# Step by step: choosing the biaxial strain in the (0001) plane for a wanted in-plane stress in ScInN2 (R-3m)

The task was to find the biaxial strain in the (0001) plane that brought the in-plane stress of ScInN2 (R-3m) to -3.9 GPa, within 0.8 GPa. Each run was a PBE calculation done in VASP 6.6.1. We restricted ourselves to -2, -1, +1 and +2 %, because no calculations could be carried out at any other setting.

As a starting point we chose +2 %. The result was 7.7 GPa.

At this point the value was too high. We knew that more stretching needs more tensile stress, so we chose +1 % as the next setting, on the side that this pointed to. It gave 4.0 GPa.

We drew a straight line through the last two results. It crossed the target at about -1.1 %, so we ran the nearest available setting, -1 %, and got -4.3 GPa.

Since this was close enough to the target of -3.9 GPa, no further runs were needed.